**A target density of states near the Fermi level among films with (100) faces**

This search goes through 12 films with (100) faces to find one with a density of states near the Fermi level of 0.63 states/eV per atom, within 0.02 states/eV per atom. Candidates are calculated one by one with PBE, using VASP.

Earlier calculations give the mean nearest-neighbour distance of each candidate, as listed below.

<table>
<tr><th>candidate</th><th>crystal structure</th><th>film</th><th>mean nearest-neighbour distance (Å)</th></tr>
<tr><td>WMoN2(100)</td><td>Imm2</td><td>7.2 Å</td><td>2.1265</td></tr>
<tr><td>KMnP(100)</td><td>P4/nmm</td><td>7.6 Å</td><td>2.5857</td></tr>
<tr><td>TaW(100)</td><td>Cmmm</td><td>11.3 Å</td><td>2.7197</td></tr>
<tr><td>WP(100)</td><td>Pnma</td><td>11.5 Å</td><td>2.4608</td></tr>
<tr><td>NbMo2(100)</td><td>Fmmm</td><td>6.4 Å</td><td>2.6145</td></tr>
<tr><td>TiCuGe(100)</td><td>Cmcm</td><td>3.8 Å</td><td>2.5558</td></tr>
<tr><td>Cs2ZrAsP(100)</td><td>Immm</td><td>10.3 Å</td><td>2.9230</td></tr>
<tr><td>NiIrSi2(100)</td><td>Pmn2_1</td><td>7.0 Å</td><td>2.3079</td></tr>
<tr><td>TiSi(100)</td><td>–</td><td>10 Å, Si at the surface</td><td>2.4637</td></tr>
<tr><td>IrSnO4(100)</td><td>Cmmm</td><td>6.6 Å</td><td>1.9786</td></tr>
<tr><td>LaNi2B2C(100)</td><td>I4/mmm</td><td>3.8 Å</td><td>1.8276</td></tr>
<tr><td>LaAl3Cu(100)</td><td>I4mm</td><td>8.6 Å</td><td>2.6329</td></tr>
</table>

For films with (100) faces, earlier results give a useful rule: when the mean nearest-neighbour distance is larger, the density of states near the Fermi level is mostly higher too. The choice below follows this rule.

We start with Cs2ZrAsP(100), which gives 0.87 states/eV per atom. Too high. Following the rule of thumb, we pick LaAl3Cu(100), with a smaller mean nearest-neighbour distance of 2.6329 Å. The result is 0.63 states/eV per atom. The value is within the tolerance. This crystal is therefore the one sought, and the search ends after two runs.